Task: find the pressure that gave Cd3Hg3Te5S (Pmmm) a volume per atom of 26.20 Å³, to within 0.10 Å³. The calculations were done with PBE in the unnamed code. The available settings were 0, 1.5, 3 and 6 GPa, and no calculations were made between or beyond them.

Starting at 0 GPa, we found 27.60 Å³. At this stage the value was too high. It is known that pressure lowers the volume per atom. The search therefore continued with 3 GPa, and the result was 26.16 Å³.

This was within the tolerance of the target, and the search ended after two runs. Between the runs, interpolation gave about 2.92 GPa as the setting for exactly 26.20 Å³.